**Finding the pressure that gives GeBr4 (P2_1/c) a chosen band gap**

For GeBr4 (P2_1/c), the question is which pressure gives a band gap of 2.612 eV within 0.006 eV. It is answered with LDA calculations, run in VASP. All structures used here had first been relaxed with r2SCAN+D3(BJ). Runs are possible at 0, 1, 2 and 3 GPa, and not at any setting in between.

The first run, at 0 GPa, gives 2.728 eV. The first run used a setting at one end of the available range, and its result was too high. Only settings on one side of it remain, so the next run uses 2 GPa, which gives 2.651 eV. A linear estimate from the last two results places the target near 3.0 GPa, so the next run is at 3 GPa, the closest setting. It gives 2.612 eV. This meets the target of 2.612 eV within the tolerance, and no further runs are needed.